At which biaxial strain in the (0001) plane does the volume per atom of KNbSe2 (P6_3/mmc) reach 21.50 Å³, within 0.05 Å³? Calculations with PET-OMAD-S in UPET answer this. Runs are available only at -3, -2, -1 and 0 %.

At 0 %, the first result is 22.18 Å³. So far the value was too high. The next setting, -2 %, lies on the side indicated by the fact that stretching a crystal usually gives it more volume. Its result was 21.52 Å³. The value is close enough to the target, so no further run is needed. The search took two runs.